### Defect formation energy across point defects in crystals that contain nitrogen: a screening study

Among 14 point defects in crystals that contain nitrogen, the search is for one with a defect formation energy of -1.9 eV within 0.3 eV, using PBEsol calculations in VASP, one candidate at a time.

The table below lists the outward shift of the neighbours for each candidate, taken from earlier calculations.

```
candidate	crystal structure	defect	mean outward shift of neighbours (Å)
TiNb4CN4	C2/m	Nb vacancy (next to 2 C and 4 N), cell of 29 atoms	0.005
Hf2CN	P4/mmm	Hf vacancy (next to 2 C and 4 N), cell of 31 atoms	0.100
Hf2TiCN2	P-3m1	Ti vacancy, cell of 23 atoms	0.099
YScInN3	I4mm	N vacancy (next to 4 In, 1 Sc and 1 Y), cell of 29 atoms	0.007
Zr2AlN	P6_3/mmc	Al-on-N antisite, cell of 32 atoms	0.204
Si2GeN4	Imma	Ge vacancy, cell of 27 atoms	0.087
Hf5CN4	R-3m	Hf vacancy (site 1 of 3), cell of 29 atoms	0.099
Al2PN	R-3m	P-on-Al antisite, cell of 28 atoms	0.174
Zr2HfCN2	P3m1	Hf-on-Zr antisite (next to 3 C and 3 N), cell of 24 atoms	-0.022
AlGa2N3	P3m1	Al-on-Ga antisite (site 1 of 4), cell of 48 atoms	-0.043
TaMoN2	P3m1	N vacancy (site 3 of 4), cell of 31 atoms	0.003
ZrWN2	P-6	N vacancy, cell of 35 atoms	-0.028
GaAlN2	P3m1	Al vacancy (site 2 of 3), cell of 47 atoms	0.229
AlGa3In2N6	Cm	Ga vacancy (site 3 of 3), cell of 23 atoms	0.182
```

Earlier results for point defects in crystals that contain nitrogen show that those with a larger outward shift of the neighbours mostly have a higher defect formation energy, and this guides the choice.

First in line is the Hf vacancy in Hf5CN4, whose defect formation energy is 3.0 eV. With the result too high, the Al-on-Ga antisite in AlGa2N3 is chosen for its smaller outward shift of the neighbours of -0.043 Å. It yields -1.8 eV. This crystal is the one the search was looking for, found after two runs.